Goal: the share of Cs replaced by Rb that brings the density of CsPbBr3 (Pnma) to 5.18 g/cm³, within 0.01 g/cm³. Each run is a calculation with PBEsol in the unnamed code. The setup allows runs at 0, 25, 50, 75 and 100 %, with no settings in between or beyond these.

The first run, at 100 %, gives 5.10 g/cm³.

The starting point was the extreme setting, and the value it produced was too low. Because no setting lies further out, the remaining candidates are all on one side. Running 50 % gives 5.18 g/cm³. The target of 5.18 g/cm³ is now met within the tolerance, so the search ends after two runs.